# Screening of crystals of space group R3m that contain phosphorus for a given formation energy

Calculations with SevenNet-l3i5 in SevenNet are used to find which of 12 crystals of space group R3m that contain phosphorus has a formation energy of -0.20 eV/atom to within 0.02 eV/atom, treating one candidate at a time.

The mean atomic mass is already known for each candidate and is listed in the following table.

```
candidate   mean atomic mass (u)
GaInSbP                     84.3
B5As4P                      38.5
GaIn3As2P2                  78.2
Al8Sb3AsP4                  48.7
AlInAsP                     61.9
Al5As2P3                    37.8
InTlP2                      95.3
Ca3AsPO8                    27.2
In5As2P3                    81.7
Zn2PI                       72.2
AlIn3P2N2                   57.7
AlIn3Bi2P2                 106.4
```

For crystals of space group R3m that contain phosphorus, the formation energy is mostly higher where the mean atomic mass is higher, according to earlier results. This relation informs the selection.

The first calculation concerns GaIn3As2P2. Its formation energy comes out at -0.25 eV/atom. The result lies below the target. Moving to a higher mean atomic mass, the next candidate is GaInSbP (84.3 u), which gives -0.11 eV/atom. A linear estimate through the last two points indicates a mean atomic mass of about 80.4 u for the target. The remaining candidate nearest to this is In5As2P3, at 81.7 u, which gives -0.23 eV/atom. After three runs, the search ends without a crystal at the target of -0.20 eV/atom. The results obtained and the search rule place the expected mean atomic mass between 81.7 u and 84.3 u, but no candidate that remains untested lies in that range. The nearest value was recorded for In5As2P3, at -0.23 eV/atom.